Target: a mean nearest-neighbour distance of 2.6028 Å for Al2GaInSb3As (Pm), within 0.0009 Å. Calculations with r2SCAN in VASP 6.6.1 search over strain along [010] under uniaxial stress. The search is limited to runs at -2, -1, 0, +1 and +2 %.

Starting at 0 % gives 2.5986 Å. Because stretching a crystal usually moves its atoms apart, a value that is too low points to +1 %. That setting gives 2.6031 Å. The result lies within tolerance, and the search is complete after two runs. Interpolation between the runs gives about +0.93 % for exactly 2.6028 Å.